To see where the band gap of GaAs (zinc blende) comes to 1.17 eV within 0.04 eV, I varied the thickness of a film with (110) faces and calculated each case with PBE in GPAW. Any run I do has to be at one of 4.1, 8.2, 12.2 and 16.3 Å, as no other settings are possible.

At 4.1 Å, the first result was 1.58 eV. The value from my first run was too high, and that run had used the last setting available in that direction. That left one side only, so I tried 8.2 Å and got 1.14 eV. This is close enough to 1.17 eV, and the search ended with that run.